The question here is at which biaxial strain in the (001) plane the density of NaLaTi2O6 (I-42m) reaches 5.225 g/cm³, within 0.020 g/cm³. Calculations with PBEsol in VASP 6.6.1 are used to answer it. Only the settings -2.4, -1.2, 0, +1.2 and +2.4 % were available for the runs.

At 0 %, the first run yields 5.156 g/cm³.
It is known that stretching a crystal usually lowers its density. With the present value too low, the next run therefore uses −2.4 %, which yields 5.316 g/cm³.
The last two runs, joined by a straight line, place the target at about −1.0 %. At −1.2 %, the nearest setting to that, the result is 5.236 g/cm³.
This is within the tolerance, so the search ends here.

In the table below, the runs described above appear in the order in which they were carried out.

| strain (%) | density (g/cm³) |
|---|---|
| 0 | 5.156 |
| −2.4 | 5.316 |
| −1.2 | 5.236 |